The aim is to find the share of N replaced by C at which the bulk modulus of TaNbN2 (C2) equals 252 GPa, within a tolerance of 2 GPa. The calculations use PET-OMat-S in UPET. The set of settings at which calculations were possible is limited to 33.3, 66.7, 83.3 and 100 %.

The starting point is 33.3 %, for which the calculation returns 283 GPa. A value that is too high at an extreme setting leaves only one direction open. Accordingly, 83.3 % was examined next, and it gave 262 GPa. The direction was correct but the step too small. A further run at 100 % yields 253 GPa. The result is therefore within the tolerance, and the search concludes.